Adjusting strain along [010] under uniaxial stress to reach a target density in Al2Ru (Fddd)

A series of HSE06 calculations in the unnamed code was undertaken to establish the strain along [010] under uniaxial stress at which the density of Al2Ru (Fddd) lies within 0.01 g/cm³ of 6.20 g/cm³. Calculations can be carried out only at the following settings: 0, +1.2, +2.4 and +3.6 %.

The initial run was made at 0 % and produced 6.30 g/cm³.

The value obtained so far is too high. Since stretching a crystal usually lowers its density, the next run was made at +2.4 %, which gives 6.20 g/cm³. This value agrees with the target of 6.20 g/cm³ within the tolerance, and the search ends here.